# Finding the pressure that gives Ti (hcp) the basal-plane Drude plasma energy I want

The aim is to locate the pressure for which the basal-plane Drude plasma energy of Ti (hcp) comes to 3.919 eV within 0.005 eV, using optB88-vdW in VASP. The calculations can only be done at 0, 1.5, 3 and 4.5 GPa, not at values in between.

The first run, at 0 GPa, gives 3.858 eV. The first run used the setting at the very end of the range, and its result was too low, so the search continued with the settings on the only side left, beginning with 1.5 GPa. It gave 3.894 eV. Drawing a straight line through the two most recent points puts the target near 2.5 GPa, so the next run is at 3 GPa, the closest setting available, and it yields 3.919 eV. The result is within the tolerance, which ends the search after three runs.